## Which biaxial strain in the (11-20) plane gives the target in-plane stress in ScGaO3 (P6_3/mmc)

Which biaxial strain in the (11-20) plane gives ScGaO3 (P6_3/mmc) an in-plane stress of 3.33 GPa, within 0.70 GPa? This is found by calculation, with PBEsol in the unnamed code. The choice is restricted to -2.4, -1.2, +1.2 and +2.4 %.

At -1.2 %, the first calculation gives -3.44 GPa.

So far the result is too low. It is known that more stretching needs more tensile stress. The search therefore moves to +2.4 %, which gives 6.99 GPa.

Drawing a straight line through the last two results puts the target near +1.1 %. At +1.2 %, the nearest available, the value is 3.50 GPa.

That meets the target of 3.33 GPa within the tolerance, so no further runs are needed.